Which of 14 crystals that contain gallium has a band gap of 2.5 eV, within 0.1 eV? The band gap is calculated with r2SCAN+rVV10 in VASP 6.6.1, one candidate at a time. The geometries come from an earlier relaxation with PBE. The mean atomic mass of each candidate is already known:

```
candidate    structure  mean atomic mass (u)
GaNi6Ge         P4/mmm                  61.8
Al2GaInO6           Cm                  33.5
AlGa2P2N          Imm2                  40.4
GaIn3Pt2         P-4m2                 134.1
ScAl2GaN4           Pm                  28.1
Al2Ga3P5           R3m                  41.8
Nb3Ga            Pm-3n                  87.1
Al8GaInAs10         Cm                  57.5
Al2GaInO6           R3                  33.5
Lu2AlGaO6           Cm                  54.3
Sc8AlGaN10        R-3m                  29.8
Nb2GaC        P6_3/mmc                  66.9
Al3GaB2As5P         Cm                  48.2
Al4Ga4P3N5          Pm                  34.4
```

Earlier results for crystals that contain gallium show that those with a higher mean atomic mass mostly have a smaller band gap. This guides the choice here.

The first candidate is GaIn3Pt2. Its band gap comes out at 0.0 eV. To bring the value up, Nb3Ga follows, whose mean atomic mass of 87.1 u is lower. Result: 0.0 eV. Below the target. A lower mean atomic mass is tried with AlGa2P2N (40.4 u), which gives 0.7 eV. Too low. Next comes ScAl2GaN4, with a lower mean atomic mass of 28.1 u, giving 3.5 eV. Too high, so next is Al2GaInO6 (Cm), with its higher mean atomic mass (33.5 u). It comes out at 2.5 eV. This crystal is the one looked for, found after five runs.